## Finding a wanted ionisation energy among sheets that contain platinum

Aim: among 13 sheets that contain platinum, find one with an ionisation energy of 6.12 eV, within 0.05 eV. Candidates are calculated one by one with PBEsol in VASP 6.6.1. Earlier calculations give the band gap of each candidate:

| candidate | band gap (eV) |
|---|---|
| PtS2 | 1.78 |
| HfPtS4 | 0.80 |
| Pt3Te4S2 | 0.44 |
| ZrHf2PtS8 | 0.83 |
| HfPtSnSe6 | 0.69 |
| TiPtSe2S2 | 0.16 |
| ZrPtSnSe6 | 0.68 |
| Pt3Te2Se4 | 1.09 |
| Pt2SnS6 | 2.00 |
| ZrPt3Se8 | 0.46 |
| ZrPtSn2S8 | 1.07 |
| Pt3SnS8 | 1.29 |
| HfPtSe4 | 0.16 |

For sheets that contain platinum, earlier results suggest that the ionisation energy is mostly higher where the band gap is larger, so the choice follows the band gap. The first candidate, HfPtSe4, gives 5.07 eV. To go up, the next choice is Pt3SnS8, whose band gap of 1.29 eV is larger. It gives 6.09 eV. This crystal fits the target, so the search stops here.